### Strain along [1-100] under uniaxial stress and the density of Re (hcp)

Target: a density of 20.609 g/cm³ ± 0.010 g/cm³ for Re (hcp). Setting varied: strain along [1-100] under uniaxial stress. Method: PBE in VASP. Runs are available only at -1.6, -0.8, 0, +0.8 and +1.6 %.

The first run, at 0 %, gives 20.706 g/cm³.

The current value is too high, and stretching a crystal usually lowers its density. This points to +0.8 % as the next setting. It gives 20.639 g/cm³.

The last step went the right way but not far enough, so the next run is at +1.6 %. It gives 20.569 g/cm³.

The search ends without a match. Results for +0.8 % and +1.6 %, adjacent settings, lie on either side of 20.609 g/cm³, both outside the tolerance. The nearest is +0.8 % at 20.639 g/cm³. Interpolating linearly gives about +1.14 %.